Using PBEsol in GPAW, I searched for the share of Si replaced by Ge at which TiSi2 (Fddd) has a mean nearest-neighbour distance of 2.6074 Å, within 0.0040 Å. The available runs are at 0, 25, 50, 75 and 100 %, and computing at any other setting was not possible.

At 25 %, the first calculation comes out at 2.5486 Å.

The result falls short, but one point can't tell which way to move. At 50 %, the second run gives 2.5708 Å.

From a linear estimate through the last two runs, the target should be near 91 %. The closest available setting, 100 %, gives 2.6073 Å.

With that, the target is met within tolerance and no further runs are needed.

If you want to check the numbers, every run is in the table below, in the order of the steps above.

```
share replaced (%)  mean nearest-neighbour distance (Å)
25                                               2.5486
50                                               2.5708
100                                              2.6073
```